Which of these 12 crystals that contain lanthanum reaches a mean nearest-neighbour distance of 2.42 Å (within 0.05 Å)? We check one candidate after another with LDA calculations in Quantum ESPRESSO.

For each candidate the mean atomic mass is already available:

| candidate | structure | mean atomic mass (u) |
|---|---|---|
| La2AlInO6 | R-3 | 52 |
| La4As3P | Pm-3m | 101 |
| LaC2 | I4/mmm | 54 |
| La4AsP3 | Pm-3m | 90 |
| LaPtSb | half-Heusler | 152 |
| LaP | rock salt | 85 |
| La4Sb3As | Pm-3m | 124 |
| La4P3Te | Pm-3m | 97 |
| LaPbTe2 | P4/mmm | 150 |
| LaCo2Si2 | I4/mmm | 63 |
| LaAg | CsCl type | 123 |
| Sr2LaNbO6 | Amm2 | 50 |

Earlier results for crystals that contain lanthanum show that those with a higher mean atomic mass mostly have a larger mean nearest-neighbour distance. We use that to pick the next candidate. The first candidate, LaP, gives 2.97 Å. The result is above the target, so we move to a lower mean atomic mass and try Sr2LaNbO6, at 50 u. It gives 2.07 Å. Drawing a straight line through the last two points, the target should be near a mean atomic mass of 64 u. We take LaCo2Si2 (63 u), the nearest one left, and get 2.41 Å. This is close enough to the target of 2.42 Å, so the search ends with this crystal after three runs.